Finding a crystal with a chosen formation energy among crystals of space group I-4

There are 8 crystals of space group I-4 to choose from. We want one whose formation energy is -1.7172 eV/atom, within 0.0900 eV/atom, and we calculate one candidate at a time with SevenNet-0+D3(BJ) in SevenNet 0.13.0. Before we begin, it helps to see what is known. Earlier calculations give the following volumes per atom for the candidates.

| candidate | volume per atom (Å³) |
|---|---|
| In2HgS4 | 25.5 |
| GaPO4 | 14.8 |
| MgCdGe2As4 | 24.9 |
| Li2GePbS4 | 22.9 |
| Li2GePbSe4 | 26.6 |
| ZrHfTiGeO8 | 10.6 |
| ZrHfGe2O8 | 10.5 |
| CsLiTeO4 | 20.5 |

In earlier results for crystals of space group I-4, crystals with a larger volume per atom mostly show a higher formation energy. The choice of candidate follows this trend. We begin with In2HgS4. Its formation energy comes out as -0.5345 eV/atom. Too high. To bring the value down, we move to a smaller volume per atom. The next candidate is GaPO4 with 14.8 Å³, and it gives -2.1703 eV/atom. The value is below the target. We therefore choose CsLiTeO4, which has a larger volume per atom of 20.5 Å³, and obtain -1.5349 eV/atom. No crystal turned up this time. Taken together, the results and the search rule point to a volume per atom between 14.8 Å³ and 20.5 Å³. Yet every candidate still untried lies outside that interval. So the search closes here, and the best result remains that of CsLiTeO4, with -1.5349 eV/atom.